We seek the biaxial strain in the (001) plane for which the mean nearest-neighbour distance of Si5GeN8 (Pm) equals 1.745 Å within 0.001 Å. The calculations are done with PBE using VASP 6.6.1. The set of possible settings was limited to -1.5, -0.75, 0, +0.75 and +1.5 %.

The first run, at 0 %, gives 1.750 Å.

The result so far is too high. It is known that stretching a crystal usually moves its atoms apart. The next run therefore uses -1.5 %. It gives 1.740 Å.

A linear estimate from the last two points puts the target near -0.75 %. We run at -0.75 %, the closest setting available. The result is 1.745 Å.

This value meets the target of 1.745 Å within the tolerance. The search is complete.